Among 10 crystals that contain selenium, we look for one with a band gap of 1.047 eV, within 0.050 eV. The band gap is calculated with WC using FLEUR, for one candidate after another. The crystal structures were relaxed beforehand with PBE, a different method from the one used for these values.

Each candidate's mean atomic mass is known in advance. The values are as follows.

```
candidate          mean atomic mass (u)
Lu4Se3S (Pm-3m)                     121
ZnHgSeS (R3m)                        94
TiPbSeO2 (P4/mmm)                    73
Pb3TeSe2 (C2/c)                     151
Cd4SeS3 (Pm-3m)                      78
Cd4SeS3 (Pmm2)                       78
ZnSe (wurtzite)                      72
ZnBeTeSe (P3m1)                      70
InAgSe (P4/mmm)                     101
Zn2SeS (P-4m2)                       60
```

Earlier results for crystals that contain selenium show that those with a higher mean atomic mass mostly have a smaller band gap, and this guides the choice of candidates. The search starts with ZnBeTeSe, which gives 1.182 eV. Too high. Cd4SeS3 (Pm-3m), with a higher mean atomic mass of 78 u, comes next. It yields 0.000 eV. Joining the last two results with a straight line points to a mean atomic mass near 71 u. The closest remaining candidate is ZnSe, at 72 u, which yields 1.038 eV. Since the result lies within the tolerance of the target, this is the crystal we were searching for.